# Screening crystals that contain chlorine for a target minimum direct gap

Out of 8 crystals that contain chlorine, I want one whose minimum direct gap comes to 2.80 eV within 0.20 eV. The calculations use r2SCAN in the unnamed code, and I do them for one candidate at a time.

I start from the mean atomic mass, which is available for all candidates:

| candidate | mean atomic mass (u) |
|---|---|
| TlSnCl3 (cubic perovskite) | 86 |
| KCl (rock salt) | 37 |
| ScCl3 (ReO3 type) | 38 |
| NaZnCl3 (cubic perovskite) | 39 |
| LiCl (rock salt) | 21 |
| CuCl (zinc blende) | 49 |
| AgCl (CsCl type) | 72 |
| AgCl (rock salt) | 72 |

Earlier results for crystals that contain chlorine show that those with a higher mean atomic mass mostly have a smaller minimum direct gap. This relation guides the choice among the candidates.

The first calculation, for ScCl3, gives a minimum direct gap of 3.65 eV.

That is too high, so the next candidate should have a higher mean atomic mass. I chose CuCl, whose mean atomic mass is 49 u. It gives 0.97 eV.

A straight line through the last two results puts the target at a mean atomic mass of about 41 u. Of the remaining candidates, NaZnCl3 comes nearest (39 u), and it gives 2.95 eV.

The result meets the target value 2.80 eV, so this is the crystal I was looking for.